## Search for a target minimum direct gap among crystals of space group C2/c

Calculations with r2SCAN in VASP 6.6.1, carried out for one candidate at a time, are used to find which of 11 crystals of space group C2/c has a minimum direct gap of 3.5 eV within 0.1 eV.

Values of mean nearest-neighbour distance for the candidates, obtained in earlier calculations, are collected in the table below.

```
candidate  mean nearest-neighbour distance (Å)
YTaS4                                     2.43
NaMgAlO3                                  1.88
Ag3AsS3                                   2.36
K2P4S7                                    2.27
K2Sb4S7                                   2.56
ZnSi2SnO6                                 1.71
MgZnSi2O6                                 1.70
CdSi2SnO6                                 1.75
K2Bi4S7                                   2.65
K2As4S7                                   2.39
CaMgSi2O6                                 1.73
```

Earlier results for crystals of space group C2/c show that those with a larger mean nearest-neighbour distance mostly have a smaller minimum direct gap. This trend guides the choice of candidates.

For the first candidate, K2Bi4S7, the calculation gives 1.8 eV. As the result falls short of the target, the next candidate has a smaller mean nearest-neighbour distance. This is Ag3AsS3, at 2.36 Å, which gives 2.0 eV. A result below the target calls for a crystal with a smaller mean nearest-neighbour distance. The next candidate, NaMgAlO3 (1.88 Å), gives 3.4 eV. With its result inside the tolerance, this crystal is the one sought, and no further candidates are examined.